## Finding the biaxial strain in the (001) plane that gives MnCoNiPt (Imma) a chosen maximum atomic spin moment

The aim is to find the biaxial strain in the (001) plane at which MnCoNiPt (Imma) has a maximum atomic spin moment of 2.852 μB, within 0.010 μB. The runs use PBEsol in Quantum ESPRESSO. Calculations are available only at -3, -2, -1 and 0 %.

A first calculation at −1 % yields 2.947 μB. The value is too high. With only one run, the direction is unclear. A run at −2 % gives 2.882 μB. The target is still further on. The next run is made at −3 %. It gives 2.818 μB. Neither −3 % nor −2 % gives a result within the tolerance, although the target of 2.852 μB lies between them. They are neighbouring settings. The closer value, 2.882 μB, belongs to −2 %. A straight line between the two results reaches the target at about −2.5 %.